Which of 10 crystals of space group I-4m2 has an effective hole mass of 0.53 mₑ, within 0.02 mₑ? Candidates are calculated one after another with r2SCAN in VASP 6.6.1.

From earlier calculations, the minimum direct gap of every candidate is already known:

| candidate | minimum direct gap (eV) |
|---|---|
| Al3Ga2In2P7 | 1.9 |
| AlIn2As3 | 0.8 |
| Al2InSbAs2 | 1.1 |
| ScTaSiGeO8 | 4.6 |
| Al3Ga2In2Sb7 | 0.8 |
| Mg5Te4S | 2.8 |
| Al3Ga2In2As7 | 1.2 |
| YSc2AlN4 | 0.8 |
| Cd4HgSe5 | 0.6 |
| In5AsP4 | 0.8 |

Earlier results for crystals of space group I-4m2 show that those with a larger minimum direct gap mostly have a larger effective hole mass. This guides the choice among the candidates.

Starting with Al3Ga2In2Sb7 gives 0.12 mₑ. With the result too low, Al3Ga2In2As7 is chosen for its larger minimum direct gap of 1.2 eV. It returns 0.17 mₑ. Since the result falls short of the target, Al3Ga2In2P7 follows, its minimum direct gap being larger at 1.9 eV. The result is 0.29 mₑ. The value is below the target. A candidate with a larger minimum direct gap, Mg5Te4S at 2.8 eV, gives 0.53 mₑ. The search ends here, since this crystal meets the target of 0.53 mₑ.